The task is to find the share of Se replaced by Te that brings the lattice parameter c of Cd2SeS (P3m1) to 7.285 Å, within 0.010 Å, with PBE calculations in Quantum ESPRESSO. Calculations are available only at 0, 33.3, 66.7 and 100 %.

The search starts at 33.3 %, which gives 7.097 Å. Since the value is too low and one run leaves the direction open, the next run is at 66.7 %, giving 7.188 Å. The step moved toward the target without reaching it. Going further, to 100 %, gives 7.285 Å. This lies within the tolerance, and the search ends after three runs.

The runs described above are listed below in the order in which they were made.

```
share replaced (%)	c (Å)
33.3	7.097
66.7	7.188
100	7.285
```